The target was a density of 3.5 g/cm³, within 0.3 g/cm³. The candidates were 12 crystals that contain gallium. I calculated one at a time, with PET-OMAD-S in UPET. The table lists the mean atomic mass of each candidate. These values were known beforehand.

<table>
<tr><th>candidate</th><th>mean atomic mass (u)</th></tr>
<tr><td>Al2Ga2AsP3 (Cm)</td><td>45.2</td></tr>
<tr><td>GaAl3As4 (P-43m)</td><td>56.3</td></tr>
<tr><td>NaGaSnS4 (I-4)</td><td>48.5</td></tr>
<tr><td>Ga3InN4 (P3m1)</td><td>47.5</td></tr>
<tr><td>HfGaNi2 (Heusler)</td><td>91.4</td></tr>
<tr><td>GaPt5P (P4/mmm)</td><td>153.7</td></tr>
<tr><td>Al3Ga2As2P3 (Cm)</td><td>46.3</td></tr>
<tr><td>Ga3SbN2 (I-4m2)</td><td>59.8</td></tr>
<tr><td>Y3Ga2InN6 (P3m1)</td><td>50.4</td></tr>
<tr><td>AlGa2As2P (Cm)</td><td>57.9</td></tr>
<tr><td>GaTlTeSe (Fmmm)</td><td>120.2</td></tr>
<tr><td>GaIn3P4 (R3m)</td><td>67.3</td></tr>
</table>

The choice follows a trend seen for crystals that contain gallium: where the mean atomic mass is higher, the density is mostly higher too. The first run was for Y3Ga2InN6. It gave a density of 5.5 g/cm³. Too high. Next was Al2Ga2AsP3, with a lower mean atomic mass of 45.2 u. The result was 3.6 g/cm³. That matches 3.5 g/cm³ within the tolerance. This is the one. It took two runs.